At what biaxial strain in the (100) plane does Ta2ReMoS8 (Cm) have a mean nearest-neighbour distance of 2.4039 Å, within 0.0010 Å? Calculations with r2SCAN+D3(BJ) in VASP answer this. Calculations are available only at the following settings: -1.2, 0, +1.2 and +2.4 %.

Starting at 0 % yields 2.4117 Å. The value so far is too high. Since stretching a crystal usually moves its atoms apart, the next setting is -1.2 %, on the side this points to. It gives 2.4042 Å. With that, the result lies within the tolerance, and the search stops after two runs.